The mean nearest-neighbour distance of NiSi (Pnma) as a function of share of Ni replaced by Pt: search for the target value

The share of Ni replaced by Pt at which the mean nearest-neighbour distance of NiSi (Pnma) reaches 2.348 Å within 0.008 Å is sought. It is determined by r2SCAN calculations with the unnamed plane-wave code. The settings available for runs are limited to 0, 25, 50, 75 and 100 %.

The calculation at 25 % yields 2.300 Å. Too low. A second run at 0 % is needed to establish the direction and gives 2.265 Å. The linear estimate based on the last two runs is 59 %. Taking the nearest available setting, 50 %, yields 2.347 Å. This is within the tolerance, and the search ends.